### Searching among crystals that contain lanthanum for a target band gap

The target is a band gap of 4.109 eV, within 0.200 eV, among 14 crystals that contain lanthanum. Calculations with PBEsol in SIESTA were done for one candidate at a time. The crystal structures had already been relaxed with r2SCAN before these calculations were done.

The mean atomic mass of each candidate is already known and is listed in the table below.

```
candidate           structure  mean atomic mass (u)
La4ZrSi2O12               R-3                  47.1
La2LuAlO6                C2/m                  57.6
La2CoCuO6                 R-3                  49.6
NaLaPb2O6              P4/mmm                  67.2
LaGa2Co                  Cmcm                  84.3
BaLa2FeO6                 R-3                  56.7
LaLuO3       cubic perovskite                  72.4
LaYAl2O6                   R3                  37.8
LaScTa2O8                  P2                  56.1
Ba2LaSbO6               Fm-3m                  63.1
KLaZr2O6               P4/mmm                  45.6
La2MnAlSe6              Fm-3m                  83.4
LiLaCdAs2                Pmmm                  81.6
LaZrNO2            I2_12_12_1                  55.2
```

Earlier results for crystals that contain lanthanum show that those with a higher mean atomic mass mostly have a smaller band gap, and this was used to guide the choice of candidates. For the first candidate, LiLaCdAs2, the band gap is 0.000 eV. Since the result is too low, I moved to La4ZrSi2O12, whose mean atomic mass is lower at 47.1 u, and this gives 3.801 eV. The last two results give a linear estimate of about 44.3 u for the mean atomic mass. Among those left, KLaZr2O6 comes nearest at 45.6 u, and its result is 2.917 eV. This is further from the target than before, despite the mean atomic mass of KLaZr2O6, so the mean atomic mass alone cannot guide the search. I carried on nonetheless. Since the result is too low, I moved to LaYAl2O6, whose mean atomic mass is lower at 37.8 u, and this gives 3.926 eV. Since this is within the tolerance, the search ended here with the crystal that was being looked for, having needed four runs.